The biaxial strain in the (001) plane that brings the volume per atom of ScGaP2O8 (P-4) to 17.689 Å³ ± 0.050 Å³ is sought, using PET-OMAD-S in UPET 0.3.1. Only the following settings are available for runs: -2, -1, 0, +1 and +2 %.

Run 1 is at +1 %: 17.469 Å³. The value is too low. Since stretching a crystal usually gives it more volume, the next run uses +2 %, which gives 17.713 Å³. With this result inside the tolerance, the search ends. It took two runs. The interpolated setting for exactly 17.689 Å³ is about +1.90 %.